The aim is to find the strain along [11-20] under uniaxial stress at which RhMo (WC type) has a volume per atom of 14.33 Å³, within 0.01 Å³. Each run is a PBEsol calculation in Quantum ESPRESSO 7.5. Only the settings 0, +0.75, +1.5 and +2.25 % are available for runs.

Run 1, at 0 %: 14.29 Å³. Because stretching a crystal usually gives it more volume, a value that is too low calls for a move toward +0.75 %. That run gives 14.33 Å³. This matches the target within tolerance. Two runs in total.